In this part we want to find which of 12 crystals of two elements has a density of 5.8 g/cm³, within 0.4 g/cm³. The density is calculated for one candidate at a time with PW91 in GPAW. The known mean atomic mass values of the candidates are these:

```
candidate,mean atomic mass (u)
Hg2Pt (antifluorite),198.8
La2O3 (P-3m1),65.2
HfSi (Cmmm),103.3
MgO (rock salt),20.2
TiSi (I-4m2),38.0
AlCd (R-3m),69.7
ZnO (wurtzite),40.7
Cu3Sn (Fm-3m),77.3
Li3Ag (I4/mmm),32.2
WN2 (P6_3/mmc),70.6
Al2Si (CdI2 type),27.3
ReB2 (P6_3/mmc),69.3
```

To pick candidates, we used a trend from earlier results for crystals of two elements. There, a higher mean atomic mass mostly comes with a higher density.

We started with MgO, which gives 3.5 g/cm³.

The result is too low. ZnO, with a mean atomic mass of 40.7 u, is a candidate with a higher mean atomic mass, and it gives 5.5 g/cm³.

The result for ZnO, 5.5 g/cm³, is within the tolerance, so ZnO is our answer. The search took two runs.